The search looked for an electron affinity of 2.25 eV, within 0.08 eV, among 12 films with (10-10) faces. Each candidate was calculated in turn in VASP at the HSE03 level. All crystals were taken in structures that had already been relaxed with PBEsol.

The following table lists the band gap of every candidate, as obtained in earlier calculations.

```
candidate               crystal structure                    film  band gap (eV)
CdTe(10-10)                      wurtzite                  11.9 Å            1.9
Al2Ga2In2Sb3As3(10-10)                  –  7 Å, Sb at the surface            0.6
InAs(10-10)                      wurtzite                  14.9 Å            0.9
AlGaInAs3(10-10)                        –  7 Å, As at the surface            1.4
AlAs(10-10)                      wurtzite                  10.4 Å            2.0
CuH(10-10)                       wurtzite                  12.2 Å            1.2
MgO(10-10)                       wurtzite                  14.3 Å            4.1
Al2Ga2In2As3P3(10-10)                   –   7 Å, P at the surface            1.8
AlF3(10-10)                          R-3c                   7.1 Å            8.0
HgTe(10-10)                      wurtzite                  16.0 Å            0.6
AlGaCu2O4(10-10)                    P-3m1                  12.6 Å            2.1
SiC(10-10)                         P6_3mc         5.3 Å, H-capped            4.0
```

For films with (10-10) faces, earlier results indicated that the electron affinity was mostly smaller where the band gap was larger. This rule guided the search.

The calculation for AlGaInAs3(10-10), the starting candidate, gave 3.74 eV.

Since the value exceeded the target, the next candidate was MgO(10-10), with a larger band gap of 4.1 eV. Its result was 2.26 eV.

As this crystal met the target of 2.25 eV, it was taken as the result of the search.